We look for the thickness of a film with (11-20) faces that gives MgZn2O3 (P3m1) a minimum direct gap of 1.823 eV, within 0.020 eV. Each run is a PBE+D3(BJ) calculation in VASP 6.6.1. The atom positions and cell shapes come from an earlier relaxation with PBE. Runs were possible at a fixed set of settings only. These were 4.9, 6.5, 8.2 and 9.8 Å.

A first calculation at 9.8 Å gives 1.629 eV.
The search began at an extreme setting. The result came out too low. Only settings on one side can raise it, so 6.5 Å is next. The new value is 1.826 eV.
This is close enough to the target of 1.823 eV. The search stops after two runs.